Share of O replaced by Cl needed for a given lattice parameter a of ZnO (zinc blende)

The question is at which share of O replaced by Cl the lattice parameter a of ZnO (zinc blende) reaches 4.677 Å, within 0.010 Å. Calculations with PBEsol in GPAW answer it. Runs are available only at 0, 6.25, 12.5 and 25 %.

At 0 %, the first run gives 4.551 Å.

The starting setting was the most extreme one available. Its value fell short of the target. Settings on the far side do not exist, so the search moved the other way. With 6.25 %, the value is 4.614 Å.

A linear estimate from the last two runs puts the target near 12.5 %. The closest setting is 12.5 %, which gives 4.678 Å.

The target of 4.677 Å is reached within the tolerance. The search ends here after three runs.